Calculations with PW91 in FLEUR MaX-R8.1 determine at which pressure the maximum atomic spin moment of Mn2CoNi (Pmmm) reaches 2.29 μB, to within 0.02 μB. Before these calculations, all structures had been relaxed with PBE. Only the settings 0, 4, 8 and 12 GPa can be computed.

The first run, at 0 GPa, gives 2.42 μB. An extreme setting was tried first and returned a value above the target. The search continues on the one side left, with 4 GPa, which gives 2.30 μB. At 4 GPa, the value of 2.30 μB meets the target of 2.29 μB. The search took two runs.